Selecting one of the crystals of space group Pm by effective hole mass

This section records a search among 12 crystals of space group Pm for one with an effective hole mass of 0.40 mₑ, within 0.10 mₑ. Each candidate was calculated in turn with PBE in CP2K. The table below lists the band gap of each candidate, taken from earlier calculations.

| candidate | band gap (eV) |
|---|---|
| BaSr7Zn4S12 | 2.4 |
| Si3GeSn2N8 | 1.9 |
| LaYH2O4 | 4.0 |
| Sc2BiSbTe4Se2 | 0.4 |
| ZrTi3O8 | 2.8 |
| Si4GePbN8 | 1.6 |
| La3LuO6 | 3.8 |
| Ba5Sr3Zn4S12 | 2.2 |
| La2YScO6 | 3.5 |
| Al5GaSb4AsP | 0.5 |
| YAl3O6 | 3.5 |
| Al3Ga3In2N8 | 1.0 |

Among crystals of space group Pm, earlier results show that those with a larger band gap mostly have a larger effective hole mass. I used this to guide the choice.

I started with Si4GePbN8, which gives 1.50 mₑ. Too high, so I looked for a smaller band gap and took Al5GaSb4AsP (0.5 eV). The result is 0.16 mₑ. That is too low, so I turned next to a crystal with a larger band gap: Al3Ga3In2N8, whose band gap is 1.0 eV. It gives 0.58 mₑ. Outcome of the search: no crystal found. Judging from the results and the rule I followed, the band gap of the wanted crystal should lie between 0.5 eV and 1.0 eV, yet no remaining candidate has a value there. Closest result: Al3Ga3In2N8, 0.58 mₑ.